Searching crystals that contain indium for a target minimum direct gap

The task is to pick out, from 12 crystals that contain indium, one with a minimum direct gap of 0.90 eV within 0.10 eV. The candidates are calculated singly with LDA in GPAW 26.7.0.

The table below collects the mean nearest-neighbour distance of each candidate, taken from earlier calculations.

```
candidate   structure  mean nearest-neighbour distance (Å)
AlInO3       P6_3/mmc                               1.9245
InSe             C2/m                               2.6436
AlIn2P3         I-4m2                               2.4402
InTe         P6_3/mmc                               2.7666
LiInO2       I4_1/amd                               2.1487
NbInPb2O6      P4/mmm                               2.1261
In2HgTe4          I-4                               2.7762
Al5InN6          P3m1                               1.8951
AlGa2InAs4      P-42m                               2.4649
In3AsP2        P6_3mc                               2.5344
In2Ge2O5        P-3m1                               2.2087
Al3InSbP3        Pmm2                               2.4251
```

In earlier results for crystals that contain indium, those with a larger mean nearest-neighbour distance have tended to show a smaller minimum direct gap, and we use that to choose the next candidate.

Our first calculation, for AlIn2P3, gives 1.31 eV. The value is too high, so we went for InSe, which has a larger mean nearest-neighbour distance of 2.6436 Å. It gives 0.88 eV. So this is the crystal we were looking for, and the search ends after two runs.